Which strain along [11-20] under uniaxial stress gives AlGa2SbAs2 (P3m1) a mean nearest-neighbour distance of 2.511 Å, within 0.001 Å? Calculations with PBE in the unnamed plane-wave code will tell us. Our options for the calculation are -3, -2, -1 and 0 %. Any answer has to be one of these.

Our first run is at 0 %, and it returns 2.517 Å. With the value too high, and given that stretching a crystal usually moves its atoms apart, the next setting to try is -2 %. It gives 2.511 Å. That is within the tolerance, so we stop.